**Finding the pressure that gives Ti2TaPdSi4 (Pmmm) a target volume per atom**

For Ti2TaPdSi4 (Pmmm), I searched for the pressure that brings the volume per atom to 13.598 Å³ ± 0.070 Å³. All runs used PET-OMAD-S in UPET 0.3.1. The available settings are limited to 0, 5, 10 and 20 GPa, and I have no runs at any other value.

At 0 GPa, the first result was 14.479 Å³.

The last value was too high. Because pressure lowers the volume per atom, I chose 5 GPa for the next run, and it gave 14.023 Å³.

From a straight line through the last two runs I expected the target near 9.7 GPa. The run at 10 GPa, the nearest setting, gave 13.626 Å³.

The result lies within the tolerance of the target, so no further runs are needed.